This search looks among 8 crystals of three elements for an effective electron mass of 0.131 mₑ within 0.020 mₑ. Each candidate is calculated in turn with LDA in SIESTA.

Earlier calculations already provide minimum direct gap for all candidates, summarised in this table.

```
candidate        minimum direct gap (eV)
BeHgS2 (P3m1)                       0.65
Mo2SeS3 (P-3m1)                     1.64
HfGeO4 (Cmmm)                       1.41
TiSiO4 (Cmmm)                       0.96
HfSiC2 (P3m1)                       0.88
InTlI2 (P4/mmm)                     1.25
HfSn2S6 (P-3m1)                     1.35
Mg6As3P (R-3m)                      0.67
```

Earlier results for crystals of three elements show that those with a larger minimum direct gap mostly have a larger effective electron mass. This guides the choice among the candidates.

For the first candidate, Mo2SeS3, the effective electron mass comes out at 0.633 mₑ.

Too high. Next is HfSiC2, whose minimum direct gap of 0.88 eV is smaller, with a result of 0.560 mₑ.

Since the result is above the target, BeHgS2 is chosen next for its smaller minimum direct gap of 0.65 eV. Its result is 0.123 mₑ.

This crystal is the one that was looked for, and the search ends here.